The task is to find, among 11 crystals of space group Pmc2_1 that contain silicon, a crystal with a density of 9.31 g/cm³, within 0.10 g/cm³. Each candidate is calculated in turn with r2SCAN in VASP.

Here are the candidates together with their known mean atomic mass.

```
candidate  mean atomic mass (u)
NiPdSi2                    55.3
HfPtSi2                   107.4
Pt2MoSi3                   95.1
CoPtSi2                    77.5
Pd2SiGe                    78.4
NiIrSiGe                   87.9
Pt2SiGe                   122.7
Ni2SiGe                    54.5
CoPdSi2                    55.4
CoNiSiGe                   54.6
NbWSi2                     83.2
```

We let earlier results for crystals of space group Pmc2_1 that contain silicon guide the choice. In those, the ones with a higher mean atomic mass mostly have a higher density.

First up is CoNiSiGe. Its density is 7.32 g/cm³. We need to go up, so we try a higher mean atomic mass: Pd2SiGe at 78.4 u, which gives 8.41 g/cm³. Linear estimate from the last two results: a mean atomic mass of about 98.1 u. The nearest remaining candidate is Pt2MoSi3, with 95.1 u, and it gives 10.71 g/cm³. From a straight line through the last two points, the target should sit at a mean atomic mass of about 84.9 u. NbWSi2, at 83.2 u, is the closest one left and gives 9.38 g/cm³. This crystal is the one we were looking for, and the search stops here.